Using PBE in the unnamed plane-wave code, I searched for the biaxial strain in the (100) plane that gives Ba4ZrHfTi2O12 (Amm2) a mean nearest-neighbour distance of 2.140 Å, within 0.001 Å. Runs were possible only at -2, -1, 0, +1 and +2 %, so the answer is limited to these settings.

Starting at 0 %, I get 2.149 Å.

The last result was too high. Since stretching a crystal usually moves its atoms apart, the target lies toward −2 %, and that run gave 2.140 Å. This falls within the tolerance, so I ended the search.